This section shows how to search a set of 11 crystals of three elements for a band gap of 2.1 eV, within 0.1 eV. The band gap of each candidate is calculated in turn with LDA in GPAW 26.7.0. To guide the search we use the mean atomic mass, which is known for each candidate and shown in the following table.

\begin{tabular}{lrr}
\hline
candidate & structure & mean atomic mass (u) \\
\hline
Ga5In3As8 & Amm2 & 80.78 \\
MgZnS2 & P-4m2 & 38.45 \\
Ge2Pb3C & P3m1 & 129.81 \\
Co2NiSn2 & P3m1 & 82.80 \\
Ti2RuMo & Heusler & 73.19 \\
SrMg2Sb2 & P-3m1 & 75.95 \\
GaAgTe2 & I-42d & 108.20 \\
Al4CuPt & I422 & 61.09 \\
HfSnO4 & Pm & 60.20 \\
Cs2TiF6 & P-3m1 & 47.52 \\
Al3InP4 & P-43m & 39.96 \\
\hline
\end{tabular}

It helps to know a trend seen in earlier results for crystals of three elements: a higher mean atomic mass usually comes with a smaller band gap. We rely on this trend when picking candidates.

A first calculation is made for Ti2RuMo. The result is 0.0 eV.

The result falls short of the target. Following the rule of thumb, we move to a lower mean atomic mass and calculate MgZnS2, whose mean atomic mass is 38.45 u. The result is 2.6 eV.

A straight line through the last two results places the target at a mean atomic mass of about 45.13 u. Of the remaining candidates, Cs2TiF6 comes nearest, with 47.52 u, and it gives 5.1 eV.

Contrary to the rule of thumb, Cs2TiF6 moves the result away from the target. We should keep in mind that other factors besides the mean atomic mass play a part. We are above the target, so we look for a higher mean atomic mass. The choice falls on Al4CuPt, with 61.09 u, which gives 0.0 eV.

A linear estimate from the last two results suggests a mean atomic mass of roughly 55.50 u. Among those left, HfSnO4 is the nearest, at 60.20 u. Its result is 2.0 eV.

This crystal therefore meets the target of 2.1 eV, and the search is complete. It took five runs.